Question: which of 14 crystals of four elements reaches a band gap of 3.02 eV, within 0.20 eV? I compute candidates one by one using PBE0 in VASP 6.6.1. Before these calculations, all structures were relaxed with r2SCAN.

For guidance, here is the mean atomic mass of each candidate, known beforehand.

```json
[
  {"candidate": "Al2Ga4P3N3", "structure": "C222", "mean atomic mass (u)": 39.0},
  {"candidate": "Y3ScGa2N6", "structure": "C2/m", "mean atomic mass (u)": 44.6},
  {"candidate": "Sc4AlIn3N8", "structure": "Pm", "mean atomic mass (u)": 41.5},
  {"candidate": "AlIn5As5P", "structure": "Pm", "mean atomic mass (u)": 83.9},
  {"candidate": "Sc4GaIn3N8", "structure": "Pm", "mean atomic mass (u)": 44.1},
  {"candidate": "CdCu2SiSe4", "structure": "I-42m", "mean atomic mass (u)": 72.9},
  {"candidate": "Cs2PtH3F3", "structure": "Fmm2", "mean atomic mass (u)": 57.9},
  {"candidate": "MgHgTeSe", "structure": "Pmm2", "mean atomic mass (u)": 107.9},
  {"candidate": "HfSi2GeO8", "structure": "P-1", "mean atomic mass (u)": 36.3},
  {"candidate": "AlInCu2O4", "structure": "P2/m", "mean atomic mass (u)": 41.6},
  {"candidate": "Sc3Al2InN6", "structure": "P1", "mean atomic mass (u)": 32.3},
  {"candidate": "HfSi2SnO8", "structure": "P2", "mean atomic mass (u)": 40.1},
  {"candidate": "Ca12SiSn3O4", "structure": "Im-3m", "mean atomic mass (u)": 46.5},
  {"candidate": "Si2GeSnO8", "structure": "Immm", "mean atomic mass (u)": 31.3}
]
```

Within crystals of four elements, earlier results link a higher mean atomic mass to a smaller band gap in most cases. I let this steer the search.

The first candidate is Y3ScGa2N6, and its band gap comes out as 2.73 eV. Since the value falls short, I move to a lower mean atomic mass and choose HfSi2SnO8 (40.1 u). The result is 6.16 eV. That is too high, so I turn to a crystal with a higher mean atomic mass: AlInCu2O4, at 41.6 u. It gives 3.28 eV. Above the target, so the next candidate should have a higher mean atomic mass. Sc4GaIn3N8, at 44.1 u, gives 2.90 eV. The result is close enough to 3.02 eV. I take this crystal as the answer.